Calculations with PBE in VASP were made one candidate at a time to find which of 12 crystals that contain titanium had a volume per atom of 12.9 Å³, with a tolerance of 0.2 Å³.

Before the search, the mean atomic mass of every candidate was available. These values are listed in the table that follows.

```
candidate     structure  mean atomic mass (u)
Sr3Ti2SnO9       P4/mmm                    41
KNaLa2Ti4O12       Imm2                    36
TiIn3N4           Pm-3m                    56
TiSi3O8            C222                    22
TiNbC2             R-3m                    41
SmErTi2Fe22          Cm                    63
Zr2TiMoSi8           P2                    46
Ti4Co7Ge6         Im-3m                    61
ZrTiO4             Pnc2                    34
Ti4CoGe7          I-4m2                    63
TiCoP              Pnma                    46
Ti2CrN3           P-3m1                    32
```

In choosing among the candidates, use was made of earlier results for crystals that contain titanium: those with a higher mean atomic mass had mostly shown a larger volume per atom. Starting with Zr2TiMoSi8, the calculation gave 15.2 Å³. This was too high, so a crystal with a lower mean atomic mass was taken next: Ti2CrN3, whose mean atomic mass was 32 u. It gave 9.3 Å³. The value lay below the target. The next candidate therefore had a higher mean atomic mass: Sr3Ti2SnO9, with 41 u, which gave 12.8 Å³. This met the target: Sr3Ti2SnO9 gave 12.8 Å³, and no further candidates were needed.